On locating a prescribed mean nearest-neighbour distance among crystals that contain lead

The following question is considered: which of 11 crystals that contain lead has a mean nearest-neighbour distance of 2.4272 Å, within 0.0500 Å? The mean nearest-neighbour distance is obtained with PET-OMat-S in UPET, one candidate after another. The mean atomic mass of each candidate is already known and is listed in the table below.

```
candidate           mean atomic mass (u)
CoCu2PbSe4 (I-42m)                    89
SnPb (I-4m2)                         163
MgZnPb2Te4 (Cm)                      127
Cd3PbSe4 (Amm2)                      108
SnPb2TeS2 (Immm)                     121
KPbBi (Imma)                         152
HfPbO3 (I4/m)                         87
Cd3PbSe2S2 (Pm)                       96
Si5Pb3C4 (P3m1)                       68
MgGePb2N4 (I-42m)                     71
GaCu6Pb (Pmm2)                        82
```

Among crystals that contain lead, earlier results indicate that the mean nearest-neighbour distance is mostly larger where the mean atomic mass is higher. The candidates are selected with this in mind.

The calculation is first performed for SnPb, yielding a mean nearest-neighbour distance of 3.1828 Å. To lower the result, a crystal with a lower mean atomic mass is required, and Cd3PbSe4, with 108 u, is selected. It gives 2.7261 Å. A straight line through the last two results places the target at a mean atomic mass of about 72 u. Of the candidates left, MgGePb2N4 comes nearest, with 71 u, and it gives 2.0552 Å. From a straight line through the two most recent results, a mean atomic mass of about 92 u is expected to meet the target. The next candidate is CoCu2PbSe4, whose mean atomic mass of 89 u comes closest, and the result is 2.4187 Å. The result lies within the tolerance of the target, so this is the crystal that was looked for, and the search is concluded after four runs.